**Choosing the biaxial strain in the (001) plane that gives LaAl2BiO6 (I-42m) a target volume per atom**

Using the chgnet package and CHGNet 0.3.0, we search for the biaxial strain in the (001) plane at which LaAl2BiO6 (I-42m) reaches a volume per atom of 11.11 Å³ within 0.02 Å³. Calculations are available only at the following settings: -1.5, -0.75, 0, +0.75 and +1.5 %.

A first calculation at -1.5 % returns 10.94 Å³. So far the result is too low. We know that stretching a crystal usually gives it more volume. Following that, the next run uses -0.75 % and yields 11.02 Å³. Drawing a straight line through the last two points gives an estimate of about +0.09 %. We run the nearest setting, 0 %, and get 11.11 Å³. Here the result meets the target within the tolerance, and the search is complete after three runs.